Task: among 12 crystals that contain tin, locate one whose minimum direct gap lies within 0.1 eV of 0.5 eV. Each candidate gets its own HSEsol calculation in VASP. We take structures that were relaxed beforehand with PBE, not with the method of these calculations.

Each candidate comes with a known mean atomic mass, as follows:

```
candidate,structure,mean atomic mass (u)
Ba2TiSnO6,Fm-3m,53.72
Si2GeSnO8,Cmm2,31.29
SrSnO3,I4/mcm,50.87
HfZn2SnO6,R3,52.40
Ge5SnN8,Pm,42.42
SrSnS3,R3m,60.50
SnPbP2,R3m,96.96
Hf2GeSnO8,Cmm2,56.36
SnSiO4,P2_1,35.13
SnPbTeS,R3m,121.39
SnC,P6_3mc,65.36
SnPb2SeS2,P3m1,112.70
```

Within crystals that contain tin, earlier results show that a higher mean atomic mass mostly means a smaller minimum direct gap. The search relies on this rule for these crystals only.

Starting candidate Ba2TiSnO6. Result: 4.3 eV. We need a lower value and turn to SnPbTeS, with a higher mean atomic mass of 121.39 u. It returns 0.6 eV. That settles it. This crystal is the one sought, found after two runs.